## Finding the pressure at which Cs2TiCl6 (Fm-3m) attains a chosen mean nearest-neighbour distance

Using PBEsol in VASP, I searched for the pressure at which the calculated mean nearest-neighbour distance of Cs2TiCl6 (Fm-3m) equals 2.5417 Å to within 0.0040 Å. Calculations can be carried out only at the following settings: 0, 1.5, 3, 4.5 and 6 GPa.

The initial calculation at 0 GPa resulted in 2.6212 Å. Given that pressure usually brings the atoms closer together, and that the value so far was too high, the appropriate next setting was 1.5 GPa. At this setting I found 2.5910 Å. From a linear estimate through the last two points, the target should lie at roughly 3.9 GPa. I chose 4.5 GPa as the nearest available setting, which gave 2.5541 Å. A linear estimate from the last two runs places the target near 5.5 GPa. I therefore ran at 6 GPa, the closest setting available, and obtained 2.5404 Å. This lies within the tolerance around the target of 2.5417 Å, so I ended the search after four runs.